### Finding the biaxial strain in the (0001) plane that gives Mg2TeS (P3m1) a chosen band gap

This section describes a search for the biaxial strain in the (0001) plane that brings the band gap of Mg2TeS (P3m1) to 1.699 eV, within a tolerance of 0.020 eV. All runs used PBEsol in the unnamed plane-wave code. The setting can take only the values -2, -1, 0, +1 and +2 %, and no other values were available for the calculations.

The first run, at 0 %, gives 1.542 eV. This lies below the target. To learn in which direction the value changes, a second run was made at +2 %, giving 1.690 eV. This is within the tolerance, so the search is complete.